# The biaxial strain in the (100) plane needed for a set density of AlGaIn2As4 (Pmm2)

At which biaxial strain in the (100) plane does the density of AlGaIn2As4 (Pmm2) reach 4.87 g/cm³, within 0.01 g/cm³? Answered by PBE calculations in VASP. Only 0, +0.5, +1 and +1.5 % are available as settings.

Start at 0 %, giving 4.90 g/cm³. So far the value is too high. It is known that stretching a crystal usually lowers its density, so the next run uses +0.5 % and gives 4.87 g/cm³. This is within tolerance, and the search ends after two runs.